The strain along [11-20] under uniaxial stress at which TiFe2 (P6_3/mmc) attains a specified maximum atomic spin moment

The maximum atomic spin moment of TiFe2 (P6_3/mmc) is to be brought to 0.872 μB, within 0.010 μB, by adjusting the strain along [11-20] under uniaxial stress. All runs use PBEsol in VASP 6.6.1. Calculations are available only at the following settings: 0, +1, +2 and +3 %.

At +3 %, the initial calculation yields 1.073 μB.

An extreme setting was used for the first run, and the resulting value exceeded the target. The remaining settings all lie on one side of it. Of these, +1 % came next and gave 0.946 μB.

A straight line through the last two runs reaches the target at about -0.2 %. The nearest available setting, 0 %, gives 0.877 μB.

With this result inside the tolerance, the search stops.